# Tuning the density of ZrCo3B2 (P6/mmm) by strain along [11-20] under uniaxial stress

Target: a density of 7.711 g/cm³ for ZrCo3B2 (P6/mmm), within 0.006 g/cm³. Calculations with PBE in VASP 6.6.1 search over strain along [11-20] under uniaxial stress. Only the settings -1, 0, +1 and +2 % are available for runs.

The search starts at -1 % and gets 7.788 g/cm³. The value so far is too high. Since stretching a crystal usually lowers its density, the next run uses +1 %, which gives 7.729 g/cm³.

The last two runs, joined by a straight line, point to about +1.6 %. +2 % is the closest available and gives 7.697 g/cm³. No setting meets the target of 7.711 g/cm³. It lies between the results of the neighbouring settings +1 % and +2 %, but neither is within tolerance. The closest is +2 %, at 7.697 g/cm³. A straight line between the two results reaches the target at about +1.6 %.